The aim is to find the biaxial strain in the (0001) plane that gives PtRu5 (P-6m2) a mean nearest-neighbour distance of 2.6460 Å, to within 0.0006 Å. Runs with PBE in the unnamed code settle the question. Runs are available only at the following settings: -0.75, 0, +0.75 and +1.5 %.

The first run, at 0 %, gives 2.6417 Å. So far the result is too low. It is known that stretching a crystal usually moves its atoms apart, which points the search toward +0.75 %. That run gives 2.6460 Å. This result is close enough to the target of 2.6460 Å, and the search stops after two runs.